Here I looked for the share of N replaced by C that gives TaNbVN3 (P-6) a volume per atom of 10.889 Å³, allowing a deviation of 0.008 Å³. All runs used PBEsol in Quantum ESPRESSO. Since the calculations can only be done at 0, 33.3, 66.7, 83.3 and 100 %, the question really comes down to which of these settings gets closest.

A first run at 33.3 % gives 10.682 Å³. Too low so far. To see which way the value moves, a second run was made at 66.7 %, with the result 10.848 Å³. Still not there, although the change went the right way. The next setting is 83.3 %, further on, and it gives 10.867 Å³. That step went the right way but not far enough, so the next run is at 100 %, further on. It gives 10.887 Å³. Since this is within the tolerance, the search is finished, with four runs in total.